Locating a prescribed minimum direct gap within a set of crystals of space group P3m1 that contain selenium

The search covers 8 crystals of space group P3m1 that contain selenium. The target is a minimum direct gap of 0.4 eV with a tolerance of 0.1 eV, and each candidate is calculated singly with r2SCAN+rVV10 in VASP. The mean atomic mass is already known for every candidate. The table below lists it.

| candidate | mean atomic mass (u) |
|---|---|
| Mo2TeSeS2 | 77.1 |
| Mo2Se3S | 76.8 |
| W3Te4Se2 | 135.5 |
| BeCdSeS | 58.1 |
| PtSn3SeS7 | 71.2 |
| W2TeSe3 | 122.0 |
| W4Se5S3 | 102.2 |
| Zr2Sn2SeS7 | 60.3 |

Earlier results for crystals of space group P3m1 that contain selenium show that the mean atomic mass and the minimum direct gap mostly move in opposite directions. This trend guides the choice of candidates. PtSn3SeS7 is calculated first. The result is 1.5 eV. The value exceeds the target, so the search moves to a higher mean atomic mass. The next candidate, W3Te4Se2, has 135.5 u. It yields 0.4 eV. It meets the target of 0.4 eV within the tolerance. The search ends after two runs.